Calculations with PBEsol in VASP serve to find the strain along [1-100] under uniaxial stress at which the density of TaVN2 (P-6) equals 10.662 g/cm³ within 0.006 g/cm³. No settings other than -0.75, 0, +0.75 and +1.5 % were accessible to the calculations.

Starting at -0.75 %, the result is 10.698 g/cm³. The value so far is too high. Since stretching a crystal usually lowers its density, the next setting is +0.75 %, which gives 10.623 g/cm³.

A straight line through the last two runs reaches the target at about -0.03 %. The nearest available setting, 0 %, gives 10.660 g/cm³. The result meets the target of 10.662 g/cm³ within the tolerance, so the search stops here.

The runs described above are listed below in the order in which they were made.

| strain (%) | density (g/cm³) |
|---|---|
| -0.75 | 10.698 |
| 0.75 | 10.623 |
| 0 | 10.660 |